**On the choice of share of In replaced by Al for a specified lattice parameter b in In2TeSe (single layer)**

The target is a lattice parameter b of 21.056 Å for In2TeSe (single layer), with a tolerance of 0.070 Å. The share of In replaced by Al is varied between runs, each calculated with MACE-MPA-0+D3(BJ) in MACE 0.3.16. At settings other than 0, 16.7, 50, 83.3 and 100 %, no runs could be done.

Starting at 0 %, one obtains 21.697 Å.

The value from the first run is too high, and that run used the extreme setting. Accordingly, the search continues on the one remaining side with 50 %, which gives 21.075 Å. The result therefore agrees with the target of 21.056 Å within the tolerance, and no further run is needed.